Calculations with vdW-DF-cx in SIESTA are used to search 12 crystals of two elements for one whose density comes to 4.9 g/cm³, allowing a deviation of 0.2 g/cm³, with one candidate calculated at a time.

The search can draw on the mean atomic mass, known for every candidate and set out in the table below.

| candidate | structure | mean atomic mass (u) |
|---|---|---|
| BeTe | zinc blende | 68 |
| KCl | rock salt | 37 |
| HgTe | zinc blende | 164 |
| KF | rock salt | 29 |
| TaS2 | P6_3/mmc | 82 |
| TlS | rock salt | 118 |
| SiC | wurtzite | 20 |
| CdS | wurtzite | 72 |
| HgSe | zinc blende | 140 |
| FeI2 | CdI2 type | 103 |
| KI | rock salt | 83 |
| CsH | rock salt | 67 |

Among crystals of two elements, a higher mean atomic mass has mostly gone together with a higher density in earlier results, which provides a guide for the search. The search begins with TlS, whose density comes out as 8.1 g/cm³. Since this is too high, a crystal with a lower mean atomic mass is taken next: BeTe, with a mean atomic mass of 68 u, which gives 5.0 g/cm³. This time the result, 5.0 g/cm³ for BeTe, meets the target, and two runs were needed in all.